Among 8 crystals that contain germanium, we look for one with a bulk modulus of 150 GPa ± 4 GPa. Candidates are calculated one by one with PBE in CP2K. Table: volume per atom for each candidate, from earlier calculations.

| candidate | structure | volume per atom (Å³) |
|---|---|---|
| Si3GeSn4 | Cm | 28.61 |
| Ti3AlGe | Pm-3m | 20.49 |
| GeAs | P4/mmm | 20.36 |
| ZnGeN2 | R3m | 12.13 |
| TiVGe4 | F222 | 15.70 |
| Ca3GeP | Pm-3m | 31.97 |
| SiGeO4 | I-4m2 | 9.95 |
| Cu3Ge | Cu3Au type | 13.17 |

Guide: among crystals that contain germanium, earlier results link a larger volume per atom with a lower bulk modulus in most cases. The first candidate is GeAs. Its bulk modulus comes out as 72 GPa. Since the value is too low, the next candidate has a smaller volume per atom: SiGeO4, with 9.95 Å³. Result: 186 GPa. The last two results give a linear estimate of about 13.24 Å³ for the volume per atom. Among the rest, Cu3Ge (13.17 Å³) is nearest. It gives 118 GPa. Drawing a straight line through the last two results gives a volume per atom of about 11.65 Å³. The closest remaining crystal is ZnGeN2, at 12.13 Å³, with 141 GPa. All four runs are done, and none gives the wanted crystal. By the search rule and the results, its volume per atom should be between 9.95 Å³ and 12.13 Å³, but no untried candidate falls there. The closest result was 141 GPa, for ZnGeN2.